## Searching crystals that contain cobalt for a target density of states near the Fermi level

We look for a crystal among 13 crystals that contain cobalt whose density of states near the Fermi level is 0.835 states/eV per atom, to within 0.030 states/eV per atom. Candidates are calculated one by one with AM05 in Elk 10.4.9. The structures used here are not relaxed with the same method. They were relaxed earlier with PBEsol.

The table below gives the mean atomic mass of every candidate, which is known beforehand.

| candidate | structure | mean atomic mass (u) |
|---|---|---|
| ZrCo3B2 | P6/mmm | 48 |
| AlCoCu | half-Heusler | 50 |
| TaCo2Rh | P4/mmm | 100 |
| Al2CoCu | P4/mmm | 44 |
| CoCu | R-3m | 61 |
| FeCo | CsCl type | 57 |
| GdCo3B2 | P6/mmm | 59 |
| AlCo | CsCl type | 43 |
| Fe2CoNi | P4/mmm | 57 |
| YCo3B2 | P6/mmm | 48 |
| CoSi2 | fluorite | 38 |
| CoCu | WC type | 61 |
| FeCo3 | Cu3Au type | 58 |

The choice is guided by what earlier results show for crystals that contain cobalt: where the mean atomic mass is higher, the density of states near the Fermi level is mostly higher as well.

For the first candidate, AlCo, the density of states near the Fermi level comes out as 0.416 states/eV per atom.

Too low. Moving to a higher mean atomic mass, the search takes CoCu (R-3m), at 61 u, which returns 1.000 states/eV per atom.

The value is too high, which points to a lower mean atomic mass. The next choice, AlCoCu at 50 u, yields 0.842 states/eV per atom.

That matches the target of 0.835 states/eV per atom, so this crystal is the one sought.